At which biaxial strain in the (110) plane does the density of Sr2ZrSnO6 (P4/m) come to 5.776 g/cm³, within 0.008 g/cm³? This was determined from PET-OMat-S calculations performed in UPET 0.3.1. Runs are available at -1, -0.5, 0, +0.5 and +1 % and at no other settings.

At 0 %, the initial run gave a value of 5.699 g/cm³. The value obtained so far was too low. Since stretching a crystal usually lowers its density, the next run used -0.5 %, which gave 5.739 g/cm³. A straight line through the last two points reaches the target at about -0.96 %. The nearest available setting is -1 %, which gave 5.779 g/cm³. With this value inside the tolerance, the search was concluded.

The following table gathers every run mentioned in this section, arranged in the order in which each was made.

| strain (%) | density (g/cm³) |
|---|---|
| 0 | 5.699 |
| -0.5 | 5.739 |
| -1 | 5.779 |